This search finds the biaxial strain in the (111) plane for which RbCl (CsCl type) reaches a static permittivity of 11.4, with a tolerance of 0.3. Runs use PBE in VASP. Runs are possible only at 0, +1, +2 and +3 %.

At +2 %, the result is 10.5. The result falls short of the target. A second run at +1 %, to find the direction, gives 9.7. From a straight line through the last two points, the target lies near +3.1 %. At +3 %, the nearest setting, the result is 11.9. Look at +2 % and +3 %. No other setting lies between them. The target of 11.4 falls between their results. But both results miss the tolerance. So the search ends with +3 % as the closest, at 11.9. Drawing a straight line between the two results gives about +2.6 %.

Below, the runs appear in the order in which they were made, with their results.

| strain (%) | static relative permittivity |
|---|---|
| 2 | 10.5 |
| 1 | 9.7 |
| 3 | 11.9 |